Which of the crystals of space group P-3m1 has the wanted refractive index

Question: which of 13 crystals of space group P-3m1 has a refractive index of 2.625, within 0.040? We calculate the refractive index with PBEsol in the unnamed plane-wave code, one candidate at a time. From earlier calculations, the band gap of each candidate is already known:

```
candidate     band gap (eV)
Y2Se3                   1.0
CsAu3Se2                1.4
BaSrCa2Nb2O9            3.1
Y2S3                    1.6
K3NaTe2O8               2.6
Sr2MgS3                 2.3
Ba3SrNb2O9              3.1
Y2O3                    4.1
La2O3                   3.8
Cs3Bi2Br9               2.4
Ba3SeS2                 1.9
SrCd2F6                 3.6
Ba2SrF6                 6.7
```

For crystals of space group P-3m1, earlier results point one way: a larger band gap mostly comes with a lower refractive index. The choice of candidate follows this.

BaSrCa2Nb2O9 first. Its refractive index is 2.001.

Too low, so we go to a smaller band gap: Y2Se3 (1.0 eV), which gives 2.992.

A straight line through the last two results puts the target at a band gap of about 1.8 eV. Of the candidates left, Ba3SeS2 comes nearest, at 1.9 eV, and gives 2.274.

Since that is too low, we pick a crystal with a smaller band gap, namely CsAu3Se2 at 1.4 eV. It gives 2.609.

That fits, so the search stops with this crystal after four runs.